Search for the biaxial strain in the (001) plane at which InHF2 (P4/mmm) reaches a set volume per atom

At which biaxial strain in the (001) plane does the volume per atom of InHF2 (P4/mmm) come to 17.759 Å³, within 0.100 Å³? I settle this with PBE calculations in CP2K. The protocol allows runs at -1.5, 0, +1.5 and +3 % and at no other settings.

I begin with a run at −1.5 % and obtain 16.645 Å³.

The last run left the value too low. Given that stretching a crystal usually gives it more volume, the next setting should be +1.5 %. With it I get 17.570 Å³.

The direction was right, but the step too short. At +3 %, further on, the result is 18.055 Å³.

Result of the search: no setting qualifies. The target of 17.759 Å³ sits between the values from +1.5 % and +3 %, two neighbouring settings, and both miss the tolerance. The best I have is +1.5 %, at 17.570 Å³. A straight line through both results crosses 17.759 Å³ at about +2.1 %.

The table below lists all runs described above, in the order in which I made them.

\begin{tabular}{lr}
\hline
strain (\%) & volume per atom (Å³) \\
\hline
-1.5 & 16.645 \\
1.5 & 17.570 \\
3 & 18.055 \\
\hline
\end{tabular}